# Search over the shear strain between [11-20] and [1-100] for a target mean nearest-neighbour distance of GeSb2Te4 (R-3m)

To locate the shear strain between [11-20] and [1-100] giving a mean nearest-neighbour distance of 2.9892 Å (within 0.0030 Å) for GeSb2Te4 (R-3m), a series of PBE calculations was run in VASP 6.6.1. The grid of settings comprised 0, +1.8, +3.6 and +5.4 % only.

The search began at 0 %, where the value was 3.0221 Å. Since the result from the extreme setting used first was too high, all remaining candidates lay on one side of it. The run with +1.8 % followed and yielded 2.9992 Å.

The value had moved towards the target without reaching it, so the search continued in the same direction at +5.4 %, giving 2.9652 Å. A linear estimate from the last two runs placed the target near +2.9 %, so the next run was made at +3.6 %, the closest available setting. It gave 2.9820 Å. The search ended without a suitable setting. The results for the neighbouring settings +1.8 % and +3.6 % bracketed the target of 2.9892 Å, yet both lay outside the tolerance. Of the two, +3.6 % came closest, giving 2.9820 Å, and a straight line between them reached the target at roughly +2.8 %.

All runs described above are listed in the table below in the order in which they were performed.

| strain (%) | mean nearest-neighbour distance (Å) |
|---|---|
| 0 | 3.0221 |
| 1.8 | 2.9992 |
| 5.4 | 2.9652 |
| 3.6 | 2.9820 |